### Finding the biaxial strain in the (0001) plane at which ZnCdTe2 (R3m) reached the density we wanted

We wanted to find the biaxial strain in the (0001) plane at which ZnCdTe2 (R3m) had a density of 6.084 g/cm³, give or take 0.010 g/cm³. For that we ran bond-order in LAMMPS. Only the settings -3, -2, -1 and 0 % are admissible for the calculations.

At -2 %, the starting point, the calculation gave 6.013 g/cm³. At this point the value was too low. We knew that stretching a crystal usually lowers its density, so we moved to -3 %, which gave 6.090 g/cm³. That was within the tolerance, so we stopped there. Between the runs, an interpolation put exactly 6.084 g/cm³ at roughly -2.92 %.